Exercise: which of 13 films that contain chlorine has an ionisation energy of 7.113 eV, within 0.100 eV? The ionisation energy is calculated with PBEsol in the unnamed plane-wave code, one candidate at a time. From earlier calculations, the candidates have the following values of band gap.

| candidate | crystal structure | film | band gap (eV) |
|---|---|---|---|
| Cd2H2BrClO2(11-20) | P3m1 | 7.4 Å | 2.81 |
| CuCl(110) | zinc blende | 7.5 Å | 1.47 |
| BaSrBiCl(110) | P4/mmm | 6.6 Å | 0.63 |
| Ca2BrCl3(11-20) | P-6m2 | 9.4 Å | 4.15 |
| Cs2TiBr3Cl3(11-20) | R3m | 14.8 Å | 1.70 |
| AgCl(110) | rock salt | 15.4 Å | 0.83 |
| Si3SnCl(100) | – | 13 Å, H-capped, Cl at the surface | 0.68 |
| Mg2BrCl3(11-20) | P-6m2 | 10.8 Å | 2.99 |
| CsNiCl3(11-20) | P6_3/mmc | 14.2 Å | 0.60 |
| BaCl2(10-10) | P-62m | 20.7 Å | 4.51 |
| PbClF(100) | P4/nmm | 8.1 Å | 3.80 |
| CsCrCl3(010) | C2/m | 7.1 Å | 0.28 |
| Li5NCl2(11-20) | R-3m | 3.6 Å | 1.12 |

Use the trend found earlier for films that contain chlorine: a larger band gap mostly means a higher ionisation energy. The first candidate is Cs2TiBr3Cl3(11-20), with an ionisation energy of 6.472 eV. This is too low, so a crystal with a larger band gap comes next: Cd2H2BrClO2(11-20), with a band gap of 2.81 eV. It gives 7.067 eV. Its value matches 7.113 eV within the tolerance, so this is the crystal looked for.